We determine, with PBEsol in VASP 6.6.1, the biaxial strain in the (001) plane at which TaWC2 (P4/mmm) attains a density of 15.61 g/cm³ to within 0.04 g/cm³. Calculations are available only at -1.5, -0.75, 0, +0.75 and +1.5 %.

At 0 %, the result is 15.22 g/cm³.

With the value too low, the next step follows from physics: stretching a crystal usually lowers its density. Hence −1.5 %, giving 15.61 g/cm³.

This meets the target of 15.61 g/cm³ within tolerance, ending the search after two runs.